For BN (R3m), we want the biaxial strain in the (0001) plane that gives a minimum direct gap of 6.188 eV within 0.010 eV. Calculations with HSE06 in Quantum ESPRESSO settle this. Before these calculations, all structures had been relaxed with r2SCAN+rVV10. Keep in mind that runs can be done only at -1, 0, +1 and +2 %.

The search begins with a run at 0 %, which gives 6.103 eV. This is too low, and one run does not tell us which way to go. A second run at +1 % gives 6.023 eV.

A straight line through the last two runs reaches the target at about -1.1 %. The nearest available setting is -1 %, which gives 6.185 eV. This is within the tolerance, so the search ends here.